For SrVO3 (cubic perovskite), I searched for the biaxial strain in the (001) plane that gives a volume per atom of 12.001 Å³ within 0.010 Å³, using calculations with PET-OMat-S in UPET 0.3.1. I could only run the calculations at -1, -0.5, 0, +0.5 and +1 %.

I began with a run at 0 %, which gave 11.951 Å³. The value so far was too low. Since stretching a crystal usually gives it more volume, I moved to +0.5 %, which gave 12.005 Å³. Since this lies within the tolerance, I took it as the final result and stopped. If I interpolate between the runs, exactly 12.001 Å³ would be reached at about +0.463 %.